Using r2SCAN in the unnamed code, we vary the biaxial strain in the (110) plane for CdGeP2 (I-42d) until its mean nearest-neighbour distance comes to 2.394 Å, within 0.002 Å. The set of possible settings is limited to -3, -2, -1 and 0 %.

At -2 %, the first result is 2.366 Å. Our value is too low. It is known that stretching a crystal usually moves its atoms apart. Following that, we try 0 % and obtain 2.394 Å. This result is close enough to 2.394 Å, so we stop here.